The question is what biaxial strain in the (001) plane brings the density of PtS (P4_2/mmc) to 10.14 g/cm³, give or take 0.02 g/cm³. It is settled by WC calculations in GPAW 26.7.0. No setting other than -1.5, -0.75, 0, +0.75 and +1.5 % can be run.

A first run is made at 0 %. It gives 10.24 g/cm³. So far the result is too high. It is known that stretching a crystal usually lowers its density. The search therefore moves to +1.5 %, which gives 10.06 g/cm³. A straight line through the two latest points meets the target at roughly +0.83 %. Next is +0.75 %, the nearest available, giving 10.15 g/cm³. This lies close enough to the target of 10.14 g/cm³, and the search stops after three runs.